One candidate at a time, PBE calculations in CP2K 2026.2 give the formation energy of 14 crystals that contain lanthanum until one reaches -2.74 eV/atom, within 0.10 eV/atom.

Known from earlier calculations, the mean nearest-neighbour distance values of the candidates are as follows.

| candidate | structure | mean nearest-neighbour distance (Å) |
|---|---|---|
| LaNbSn2O6 | P4/mmm | 2.2695 |
| La4P2O3 | P-6m2 | 2.5874 |
| NaLaSeO | R3m | 2.6429 |
| LaPd3 | Cu3Au type | 3.0080 |
| LaIn2N3 | P-3m1 | 2.4527 |
| LaNiAg | P-62m | 2.8481 |
| LaInRh2Sn | I4mm | 2.8094 |
| LaScS3 | P3m1 | 2.6795 |
| LaY | R-3m | 3.6597 |
| CaLa2ZrO6 | P2_1/c | 2.1896 |
| La2AlRuO6 | R-3 | 2.0352 |
| La2Ga2SbAsP2 | Pmm2 | 2.6050 |
| NaLaSi4 | Pmmm | 2.6339 |
| NaLaHf2O6 | Fm-3m | 2.2117 |

The choice rests on earlier results for crystals that contain lanthanum. There, the formation energy is mostly higher where the mean nearest-neighbour distance is larger. The first candidate is LaNbSn2O6. Its formation energy comes out as -1.71 eV/atom. Too high. A crystal with a smaller mean nearest-neighbour distance comes next: CaLa2ZrO6, at 2.1896 Å. It gives -3.33 eV/atom. To bring the value up, the next candidate has a larger mean nearest-neighbour distance: NaLaHf2O6 (2.2117 Å). It returns -3.22 eV/atom. No match was found. Given the rule that guided the search and the values found so far, the mean nearest-neighbour distance of the wanted crystal should fall between 2.2117 Å and 2.2695 Å. Every untried candidate lies outside that range. The nearest value came from NaLaHf2O6, at -3.22 eV/atom.